## Search for the biaxial strain in the (0001) plane at which Mg2GeO4 (P-3m1) reaches a target in-plane stress

It is to be determined at which biaxial strain in the (0001) plane the in-plane stress of Mg2GeO4 (P-3m1) reaches −1.7 GPa, within 0.2 GPa. This is answered by calculations with rigid-ion Morse in LAMMPS. The available settings are limited to -1, -0.5, +0.5 and +1 %, and no runs are possible at other values.

At −1 %, a value of −2.1 GPa is obtained in the first run. So far the result is too low. It is known that more stretching needs more tensile stress. The search is therefore moved to +0.5 %, and 1.0 GPa is obtained.

The runs at −1 % and +0.5 % lie on either side of the target, so an intermediate setting of −0.5 % is used. This gives −1.0 GPa. A setting within the tolerance is not found. The results for the adjacent settings −1 % and −0.5 % lie on either side of the target of −1.7 GPa, each outside the tolerance. Of the two, −1 % is closer, at −2.1 GPa. The target is estimated to be reached at about −0.82 % by a straight line between them.